# Searching films with (010) faces that contain selenium for a chosen ionisation energy

Using PBEsol in Quantum ESPRESSO, we will calculate the ionisation energy of 10 films with (010) faces that contain selenium one by one until we find one at 4.270 eV, allowing a deviation of 0.060 eV. Earlier calculations give the band gap of each candidate, listed in the table below.

```
candidate          crystal structure                     film  band gap (eV)
K3Se2Cl3O7(010)                    –   8 Å, Se at the surface            2.4
ZrHfSeO3(010)                      –  10 Å, Se at the surface            1.9
Zn5SeS4(010)                      Cm                    5.7 Å            2.2
MgZn2Te2Se(010)                 Imm2                    4.3 Å            1.8
Ba2Bi2Se3O2(010)                C2/m                    8.3 Å            1.5
Pb5SeS4(010)                    Immm                   11.9 Å            1.0
Cd2SeS(010)                   Pmc2_1                   21.9 Å            0.9
GaCuSeS(010)                      Cc                    7.7 Å            1.3
Sn2Pb3Te3Se2(010)               Imm2                    9.4 Å            0.4
Hg2SeS(010)                       Cm                   10.6 Å            0.7
```

For films with (010) faces that contain selenium, earlier results show a common pattern: when the band gap is larger, the ionisation energy is mostly higher as well. Let's use that to pick candidates. To start, we calculate Hg2SeS(010) and obtain 5.455 eV. Because the result is too high, we choose Sn2Pb3Te3Se2(010), whose band gap of 0.4 eV is smaller. Its result is 4.231 eV. That value is close enough to the target of 4.270 eV, and this crystal is the one the search was after. It took two runs.